The question is at which biaxial strain in the (0001) plane the density of KCd4P3 (R-3m) reaches 5.25 g/cm³, within 0.02 g/cm³. I answered it with PBEsol+D3(BJ) calculations in SIESTA 5.4.2. The set of possible settings is fixed: -3, -1.5, 0, +1.5 and +3 %.

A first calculation at 0 % returns 5.34 g/cm³.

So far the value is too high. The next setting follows from the fact that stretching a crystal usually lowers its density, which points to +3 %. Its result is 5.18 g/cm³.

From the last two runs, a linear estimate lands at about +1.7 %. At +1.5 %, the closest setting available, the result is 5.26 g/cm³.

That meets the target within the tolerance, and the search ends there.

Here are all the runs described above, in the order they were made:

```
strain (%)  density (g/cm³)
0                      5.34
3                      5.18
1.5                    5.26
```